This search looks for the biaxial strain in the (10-10) plane that brings the in-plane stress of ZnS (P6_3mc) to -1.285 GPa. A deviation of up to 0.300 GPa is accepted. All runs use PET-OMat-S in UPET. Runs were possible only at the settings -2, -1, +1 and +2 %.

The starting point is -2 %. It gives -2.667 GPa. The result so far is too low. It is known that more stretching needs more tensile stress. The next run therefore uses +1 %. It gives 1.287 GPa. A straight line through the last two runs reaches the target at about -1.0 %. The nearest available setting is -1 %. It gives -1.331 GPa. The tolerance is met, and the search stops after three runs.